The search covers 10 films with (010) faces, looking for a net spin moment per atom of 0.77 μB with a tolerance of 0.03 μB. Each candidate is calculated separately with PBEsol in VASP. The following table collects the density of states near the Fermi level of each candidate from earlier calculations.

| candidate | crystal structure | film | DOS within 0.2 eV of the Fermi level (states/eV per atom) |
|---|---|---|---|
| TaVO4(010) | Cmmm | 6.7 Å | 0.467 |
| FeCoB2(010) | – | 8 Å, Fe at the surface | 0.773 |
| CoPt2Rh(010) | C2/m | 8.1 Å | 1.650 |
| VMn2CrAs4(010) | – | 12 Å, V at the surface | 0.880 |
| TiAl6Ni(010) | C2/m | 3.9 Å | 0.722 |
| CrSb2(010) | Pnnm | 13.5 Å | 0.769 |
| Al5FeCu4(010) | C2/m | 4.0 Å | 0.577 |
| Fe3NiSi2(010) | Amm2 | 7.8 Å | 0.732 |
| Co2Pd4Si3(010) | Amm2 | 10.3 Å | 0.666 |
| CrFeAs2(010) | Pmc2_1 | 12.1 Å | 0.778 |

Within films with (010) faces, those with a higher density of states near the Fermi level have mostly shown a larger net spin moment per atom in earlier results, and the selection follows this rule.

TiAl6Ni(010) comes first and gives 0.14 μB.

A value that is too low calls for a higher density of states near the Fermi level, so CoPt2Rh(010), whose density of states near the Fermi level is 1.650 states/eV per atom, is calculated next, giving 0.76 μB.

This is the crystal sought, and the search ends.